This search asks which of 11 crystals that contain rubidium reaches a minimum direct gap of 4.258 eV, within 0.100 eV. We use PBEsol in the unnamed code and calculate one candidate at a time. The following table gives, for each candidate, the formation energy found in earlier calculations.

| candidate | structure | formation energy (eV/atom) |
|---|---|---|
| Rb2SeBr6 | Fm-3m | -1.09 |
| RbKNb2O6 | R3m | -2.57 |
| Rb2IBrO6 | R3m | -0.90 |
| Rb2Ag2SiGeO6 | C2 | -1.55 |
| RbNbWO6 | Imma | -2.46 |
| RbSbF6 | R-3 | -2.57 |
| Rb2CuAuO2 | C2/m | -0.88 |
| RbNaBi2F8 | P2/m | -2.54 |
| RbAg2I3 | Cmcm | -0.79 |
| RbLiTaNbO6 | R3m | -2.59 |
| Rb2PbO2 | P2_12_12_1 | -1.24 |

Our choice was guided by earlier results for crystals that contain rubidium, which show that those with a higher formation energy mostly have a smaller minimum direct gap.

The calculation for Rb2PbO2, the first candidate, gives 2.474 eV. Since we are below the target, we look for a lower formation energy. For RbNaBi2F8 it is -2.54 eV/atom, and the result is 4.517 eV. A linear estimate from the last two results points to a formation energy of roughly -2.38 eV/atom. Among the crystals not yet calculated, RbNbWO6 is nearest at -2.46 eV/atom, and we obtain 3.029 eV. At this point the search comes to an end. The rule and the results so far call for a formation energy between -2.54 eV/atom and -2.46 eV/atom, but every candidate still untried lies outside that range. The closest value obtained was 4.517 eV, for RbNaBi2F8.